The search covers 12 crystals that contain indium, with a Debye temperature of 783.2 K, within 20.0 K, as the aim. One candidate at a time is calculated with PET-MAD-S 1.6 in UPET.

The mean atomic mass of each candidate is already known and is listed below.

\begin{tabular}{lr}
\hline
candidate & mean atomic mass (u) \\
\hline
Sc2InN3 (I4/mmm) & 41.1 \\
Y2ScInN4 (C2/m) & 49.2 \\
GaIn2AsP2 (P3m1) & 72.7 \\
Al8GaInP10 (Cm) & 35.5 \\
In2BN3 (Cmc2\_1) & 47.1 \\
In5As2P3 (C2) & 81.7 \\
AlIn2Sb2P (I-4m2) & 88.5 \\
Sc3InN4 (R-3m) & 38.2 \\
Ga2In2Sb3P (Fmm2) & 95.7 \\
Sc5InN6 (C2/m) & 35.3 \\
Al2In4As5N (Cm) & 75.2 \\
GaInN2 (P3m1) & 53.1 \\
\hline
\end{tabular}

For crystals that contain indium, earlier results show that a higher mean atomic mass mostly goes with a lower Debye temperature, and this guides the choice.

1. For Al8GaInP10, the first candidate, the Debye temperature comes out as 482.1 K.
2. Since the result is too low, Sc5InN6 is taken next, with its lower mean atomic mass of 35.3 u. It gives 776.2 K.

This is the crystal in question, and no further candidates need be examined.